**Finding the biaxial strain in the (110) plane that gives Hf2SiSnO8 (I-4m2) a target band gap**

We want to find the biaxial strain in the (110) plane at which Hf2SiSnO8 (I-4m2) has a band gap of 3.75 eV, to within 0.02 eV, using PBEsol in VASP 6.6.1. Only the settings -4.5, -3, -1.5 and 0 % are available for runs, so the search is limited to these.

Starting from 0 %, the result is 3.47 eV. Since the extreme setting we began with gave a value that was too low, the search could only proceed in one direction. Running -1.5 % next gave 3.61 eV.

The linear estimate from the last two runs is about -3.0 %. The closest setting we can use is -3 %, which yields 3.74 eV. This meets the tolerance, and the search is finished.

Taken together, the calculations above make up the following sequence of runs.

\begin{tabular}{lr}
\hline
strain (\%) & band gap (eV) \\
\hline
0 & 3.47 \\
-1.5 & 3.61 \\
-3 & 3.74 \\
\hline
\end{tabular}